## Search over biaxial strain in the (001) plane for a target mean nearest-neighbour distance of BaSrTi2O6 (P4/mmm)

The question addressed is at which biaxial strain in the (001) plane the mean nearest-neighbour distance of BaSrTi2O6 (P4/mmm) reaches 2.1385 Å, within 0.0020 Å. This is answered by PBEsol calculations in GPAW. The choice of setting is confined to -1.5, 0, +1.5 and +3 %, as runs cannot be performed anywhere else.

A first run was made at 0 %, giving 2.1314 Å. With the value so far being too low, the search is moved towards +1.5 %, because stretching a crystal usually moves its atoms apart. This run gives 2.1397 Å. This agrees with the target of 2.1385 Å within the tolerance. The search is therefore completed, after two runs. The setting that would give exactly 2.1385 Å is estimated at about +1.28 % by interpolation between the runs.